The question is at which biaxial strain in the (010) plane the mean nearest-neighbour distance of W2MoO9 (Cmmm) reaches 1.884 Å, within 0.001 Å. Calculations with PET-MAD-S 1.6 in UPET 0.3.1 answer it. Runs can be carried out at -1, 0, +1 and +2 % and at no other settings.

The search starts at +2 %. The result is 1.912 Å. The current value is too high. From physics, stretching a crystal usually moves its atoms apart. The search therefore moves to +1 %. This run gives 1.905 Å. The last step moved toward the target but fell short. So the next setting is 0 %, further along. The result is 1.896 Å. A straight line through the last two runs reaches the target at about -1.3 %. The nearest available setting is -1 %. It gives 1.884 Å. The result falls inside the tolerance. The search is complete.